### Finding a crystal with a given Debye temperature among crystals that contain antimony

We had 9 crystals that contain antimony and wanted one with a Debye temperature of 182.18 K, give or take 3.00 K. Each candidate took its own MACE-MPA-0+D3(BJ) calculation in MACE, one after the other.

Here is the volume per atom for each candidate, as known from earlier calculations.

\begin{tabular}{lr}
\hline
candidate & volume per atom (Å³) \\
\hline
AlSb (wurtzite) & 28.92 \\
GaSb (wurtzite) & 28.63 \\
BaHfSb2O8 (P-3m1) & 17.94 \\
K5NaSb2O8 (P2) & 16.07 \\
In3SbP2 (Cc) & 28.29 \\
InSb (wurtzite) & 34.71 \\
LiInBiSb7Te14 (Pm) & 30.95 \\
Na3SbS4 (I-43m) & 22.22 \\
Al2GaIn5Sb2P6 (Pm) & 25.43 \\
\hline
\end{tabular}

Earlier work on crystals that contain antimony had shown that a larger volume per atom mostly meant a lower Debye temperature, so we chose accordingly.

We picked BaHfSb2O8 to start with, and it came out at 233.18 K.

With the result above the target, we chose Na3SbS4, which had a larger volume per atom at 22.22 Å³, and got 206.40 K.

From the last two results, a straight line gave about 26.09 Å³ as the volume per atom to aim for. Among the remaining crystals Al2GaIn5Sb2P6 was closest, at 25.43 Å³, and it gave 248.82 K.

Against the rule, Al2GaIn5Sb2P6 ended up further from the target, a reminder that volume per atom was not everything. We carried on. To bring the value down, the next pick had a larger volume per atom. It was InSb, whose volume per atom was 34.71 Å³, and the result was 180.61 K.

That matched the target of 182.18 K, and the search ended after four runs.